Calculations with r2SCAN in the unnamed code are used to find the biaxial strain in the (001) plane for which Si5GeSnC5 (Cm) attains a strain normal to the plane of -0.5 %, to within 0.1 %. The settings considered here are restricted to -2, -1, +1 and +2 %.

The first run, at +2 %, yields -0.9 %. It is known that a crystal that is stretched in a plane usually gets thinner across it. With the current value too low, the calculation was therefore repeated at -1 %, which yielded 0.5 %. From a straight line through the two most recent results, the target is expected at about +1.1 %. The run is made at +1 %, the nearest available setting, and gives -0.5 %. The result is therefore sufficiently close to the target of -0.5 %, and no further runs were needed.